We search 10 crystals with the wurtzite structure for one whose volume per atom equals 5.80 Å³ within 0.60 Å³. Each candidate requires a calculation with PBE, carried out in VASP 6.6.1. The table below lists the candidates together with their mean atomic mass, which is already known.

| candidate | mean atomic mass (u) |
|---|---|
| InN | 64 |
| BN | 12 |
| MnSe | 67 |
| LiCl | 21 |
| WP | 107 |
| FeSe | 67 |
| ZnSe | 72 |
| GeSn | 96 |
| CdTe | 120 |
| MgS | 28 |

Since earlier results for crystals with the wurtzite structure show that a higher mean atomic mass mostly comes with a larger volume per atom, the candidates are chosen with this in mind.

The calculation for MgS, the first candidate, yields 23.04 Å³.

Since the value lies above the target, BN follows, with its lower mean atomic mass of 12 u. It yields 5.97 Å³.

The result falls within the tolerance, and the search among the crystals stops here after two runs.